Searching crystals of space group P2_1/m that contain silicon for a chosen formation energy

The task is to find a crystal with a formation energy of −0.598 eV/atom, within 0.060 eV/atom. There are 9 crystals of space group P2_1/m that contain silicon to choose from. We calculate them one by one with LDA in SIESTA. For each candidate, earlier calculations provide the mean nearest-neighbour distance. The following table collects them.

```
candidate,mean nearest-neighbour distance (Å)
CoPdSi2,2.289
SiGe2P4,2.298
Ge2SiN4,1.774
PdIrSi2,2.401
Si2GeN4,1.742
NiPdSi2,2.310
K4SiSnO6,2.059
PdPtSi2,2.423
SiGe2Sb4,2.669
```

Among crystals of space group P2_1/m that contain silicon, a larger mean nearest-neighbour distance mostly goes with a higher formation energy. Earlier results show this. It guides our choice. The search begins with CoPdSi2, which gives −0.661 eV/atom. The result is too low. A crystal with a larger mean nearest-neighbour distance should help. We choose NiPdSi2, at 2.310 Å, and get −0.584 eV/atom. With this crystal the search is complete.